For K2S (antifluorite), the pressure is varied until the density is within 0.020 g/cm³ of 2.283 g/cm³. All runs use r2SCAN+D3(BJ) in GPAW. The data set contains runs at 0, 2, 4, 6 and 8 GPa and at no other settings.

A first calculation at 0 GPa gives 1.867 g/cm³.

Value so far: too low. Physically, pressure raises the density. The search therefore moves to 2 GPa, with the result 2.015 g/cm³.

A linear estimate based on the last two runs gives 5.6 GPa. The closest available setting is 6 GPa. It yields 2.240 g/cm³.

Continuing in the same direction, the run at 8 GPa gives 2.332 g/cm³.

No setting reaches the target. 6 GPa and 8 GPa are neighbouring settings whose results bracket 2.283 g/cm³, but neither lies within the tolerance. The closest is 6 GPa, with 2.240 g/cm³. Linear interpolation between the two results reaches 2.283 g/cm³ at about 6.9 GPa.

All runs, in chronological order:

```
pressure (GPa)  density (g/cm³)
0                         1.867
2                         2.015
6                         2.240
8                         2.332
```